We sought the pressure at which ZrGe2SnO6 (R3m) had a lattice parameter a of 5.7008 Å, within 0.0030 Å, and answered the question with PET-MAD-S 1.6 in UPET. No settings other than 0, 3, 6 and 9 GPa could be used for the runs.

The value obtained in the first run, at 0 GPa, was 5.7594 Å. The value obtained so far was too high. Since pressure usually shortens the lattice parameters, the next run used 6 GPa, which gave 5.7151 Å. A straight line through the last two runs reached the target at about 7.9 GPa. The nearest available setting was 9 GPa, which gave 5.7012 Å. The result was therefore close enough to the target of 5.7008 Å, and no further runs were made.